Which of the crystals that contain oxygen has the minimum direct gap we want?

In this exercise I search 15 crystals that contain oxygen for a minimum direct gap of 8.9 eV, within 0.2 eV, calculating one candidate at a time with G0W0@PBEsol in VASP. For the structures themselves I relied on a prior relaxation with PBE. The mean atomic mass is known for all candidates. The table below shows it.

| candidate | mean atomic mass (u) |
|---|---|
| SiO2 (P3_121) | 20.03 |
| ZrTiO4 (I-4m2) | 33.85 |
| Al3InO6 (R3) | 29.18 |
| YScAl2O6 (P-3m1) | 28.38 |
| Mg3ZnO4 (P3m1) | 25.29 |
| CdSi2SnO7 (C2) | 36.30 |
| Ba2ZrTiO6 (P4/mmm) | 50.97 |
| MgSiO3 (R32) | 20.08 |
| Ti2GeO6 (C222) | 29.37 |
| La2WO6 (R-3) | 61.96 |
| BaTiO3 (Amm2) | 46.64 |
| LaYO3 (P3m1) | 55.16 |
| K2NbSbO6 (Fm-3m) | 38.89 |
| LiBiO3 (R-3) | 52.78 |
| BaO (rock salt) | 76.66 |

I choose the candidates using a trend from earlier results: among crystals that contain oxygen, the minimum direct gap is mostly smaller where the mean atomic mass is higher.

My first calculation is for CdSi2SnO7, which gives 4.9 eV. The result is below the target. I therefore choose SiO2, with a lower mean atomic mass of 20.03 u, and get 8.9 eV. With this result I have found the crystal I was looking for.